This section describes a search among 13 crystals that contain tungsten for a formation energy of −0.948 eV/atom, within a tolerance of 0.040 eV/atom. Each candidate was calculated in turn with PBE+D3(BJ) as implemented in the unnamed plane-wave code. The following table lists the mean nearest-neighbour distance of each candidate, taken from earlier calculations.

```
candidate  structure  mean nearest-neighbour distance (Å)
Hf3WSe3S5         Pm                                2.526
W3MoS2O6          Cm                                2.096
VWMo2S8        P-6m2                                2.386
WSeS           P-3m1                                2.452
W3MoS4O4          Cm                                2.148
WMoSe4         P-6m2                                2.530
W4Se7S            Pm                                2.502
TaWTe2S2       P-6m2                                2.601
WMoTe2Se2       P3m1                                2.599
VWMo2S3O5         Cm                                2.093
W3MoS8          Imm2                                2.405
VW3S8           Pmm2                                2.381
TaWSe4         P-6m2                                2.563
```

The choice is guided by earlier results for crystals that contain tungsten: those with a larger mean nearest-neighbour distance mostly also have a higher formation energy.

We started with W3MoS2O6, which gives −1.623 eV/atom. This is below the target, so we turned to VWMo2S8, whose mean nearest-neighbour distance of 2.386 Å is larger. Its result is −1.000 eV/atom. Fitting a straight line to the last two results gives a mean nearest-neighbour distance of about 2.410 Å for the target. The next candidate is W3MoS8 (2.405 Å), the nearest one remaining, which gives −0.976 eV/atom. That matches the target of −0.948 eV/atom, so this is the crystal sought, found after three runs.